# Setting the minimum direct gap of Li2O (antifluorite) through the thickness of a film with (111) faces

The task is set for Li2O (antifluorite). At which thickness of a film with (111) faces does its minimum direct gap come to 3.14 eV, within 0.01 eV? Calculations with PBE+D3 in CP2K are used to answer this. Before these calculations, the structures had been relaxed with PBE. Calculations can be carried out at 5.3, 10.7, 16 and 21.4 Å, and at no other settings.

A first run at 10.7 Å gives 3.31 eV.

This result is too high. To find the direction, a second run is needed. At 5.3 Å, it gives 3.14 eV. This lies within the tolerance of the target. The search is finished after two runs.